Calculations with LDA in SIESTA are used to find out at which strain along [110] under uniaxial stress the volume per atom of ZnAlCd (P4mm) equals 17.011 Å³, within 0.010 Å³. Only the following settings are available for runs: -3, -2, -1 and 0 %.

At 0 %, the starting point, the result is 17.183 Å³.

The value so far is too high. Since stretching a crystal usually gives it more volume, the next setting should be −1 %. The run at −1 % gives 17.101 Å³.

From a straight line through the last two points we estimate −2.1 %. The closest setting available is −2 %, giving 17.005 Å³.

The value falls within the tolerance, so no further runs are needed. In all, the search took three runs.